Determination of the biaxial strain in the (010) plane that gives Ga3In2As3P2 (Cm) a specified density

Calculations with PBEsol in VASP are used to find the biaxial strain in the (010) plane that brings the density of Ga3In2As3P2 (Cm) to 5.010 g/cm³ within 0.007 g/cm³. Calculations are available only at the following settings: 0, +0.5, +1 and +1.5 %.

A first calculation at 0 % yields 5.096 g/cm³. At this stage the result is too high. It is known that stretching a crystal usually lowers its density. The search therefore moves to +0.5 %, where the value is 5.061 g/cm³. The linear estimate based on the last two runs is approximately +1.23 %. The closest setting that can be used is +1 %, and it yields 5.026 g/cm³. The last step went in the right direction but not far enough. The next run, at +1.5 %, gives 4.990 g/cm³. Although the results for +1 % and +1.5 % enclose the target of 5.010 g/cm³, neither lies within the tolerance, and no setting between them is available. The closest result is 5.026 g/cm³, obtained with +1 %. A linear estimate puts the required setting at about +1.22 %.